The question addressed is which strain along [11-20] under uniaxial stress gives Ti3V2CN4 (R-3m) a volume per atom of 8.54 Å³ to within 0.01 Å³. The answer comes from a series of GFN1-xTB calculations in tblite. Runs are possible only at the following settings: -2.4, -1.2, 0, +1.2 and +2.4 %.

At 0 %, the starting point, the result is 8.46 Å³. The latest result is too low. The next setting is taken from the side indicated by the fact that stretching a crystal usually gives it more volume, so the search proceeds to +2.4 %, where the value is 8.54 Å³. The target is met at +2.4 %, with 8.54 Å³, and the workflow finishes after two runs.